To find the number of layers that brings the minimum direct gap of CdH2O2 (P-3m1) to 2.2 eV (within 0.1 eV), I ran a series of LDA calculations in GPAW. All geometries had been relaxed with r2SCAN+rVV10 before I ran these calculations. Runs are only possible at 1, 2, 3 and 4 layers, so I'll stick to those.

At 2 layers the first calculation gives 1.9 eV. This is below the target, but one run isn't enough to know where to go, so the second run was at 1 layer, giving 2.2 eV. That falls inside the tolerance, and the search took two runs in total.